This memo covers a search through 8 crystals that contain manganese for a maximum zone-centre phonon frequency without LO shift of 633.4 cm⁻¹, with a tolerance of 10.0 cm⁻¹. I run HSE06 calculations in the unnamed code on one candidate at a time. The candidates and their mean nearest-neighbour distances, taken from earlier calculations, are listed below.

```
candidate           mean nearest-neighbour distance (Å)
MnNi4Ge3 (Im-3m)                                  2.519
Sr2MnO3 (Immm)                                    2.136
MnCu2SiS4 (Pmn2_1)                                2.219
MnSnO3 (R-3)                                      2.055
MnCoAuGe (F-43m)                                  2.719
MnTe (zinc blende)                                2.780
MnO (wurtzite)                                    2.068
MnCoPtGe (F-43m)                                  2.629
```

Earlier results for crystals that contain manganese show that those with a larger mean nearest-neighbour distance mostly have a lower maximum zone-centre phonon frequency without LO shift. This relation guides the choice among the candidates.

The first calculation, for MnCu2SiS4, gives a maximum zone-centre phonon frequency without LO shift of 527.8 cm⁻¹.

The value lies below the target, which points to a smaller mean nearest-neighbour distance. The next candidate is MnSnO3, with 2.055 Å, and it yields 630.7 cm⁻¹.

That matches the target of 633.4 cm⁻¹, and the search ends after two runs.